The aim is the biaxial strain in the (0001) plane that brings the volume per atom of Fe4Co (R-3m) to 9.28 Å³ within 0.03 Å³. The calculations use PET-MAD-S 1.6 in UPET. Calculations are available only at -3.6, -2.4, -1.2 and 0 %.

The first run, at -1.2 %, gives 9.65 Å³. The value so far is too high. Since stretching a crystal usually gives it more volume, the next run used -3.6 %, which gave 9.28 Å³. With this, the search for 9.28 Å³ is complete after two runs.